### Screening crystals of two elements by density

Which of 9 crystals of two elements has a density of 3.5 g/cm³, within 0.4 g/cm³? The density is calculated for one candidate at a time with PBE in VASP 6.6.1.

The mean atomic mass of each candidate is already known:

```
candidate  structure  mean atomic mass (u)
CsH2           Pn-3m                    45
SrOs2      CdI2 type                   156
PdGe4          P-3m1                    79
Cs3Cu         I4/mmm                   116
OsO           P6/mmm                   103
BeTe3       P6_3/mmc                    98
Ca2C            P222                    31
Zr2Ti       P6_3/mmc                    77
RhGe       rock salt                    88
```

The candidates are crystals of two elements. In earlier results for such crystals, a higher mean atomic mass mostly went with a higher density. This rule guides the search.

The search starts with RhGe, whose density is 9.0 g/cm³.

Since this exceeds the target, the search moves to a lower mean atomic mass. Ca2C has 31 u and gives 1.6 g/cm³.

A linear estimate from the last two results gives a mean atomic mass of about 46 u. The nearest remaining candidate is CsH2, with 45 u. Its result is 1.7 g/cm³.

The result is below the target, so a crystal with a higher mean atomic mass comes next. This is Zr2Ti, with 77 u. Its result is 6.0 g/cm³.

Nothing was found in four runs. By the search rule and the results so far, the mean atomic mass of the wanted crystal lies between 45 u and 77 u. No candidate left to try falls there. The closest was CsH2's, 1.7 g/cm³.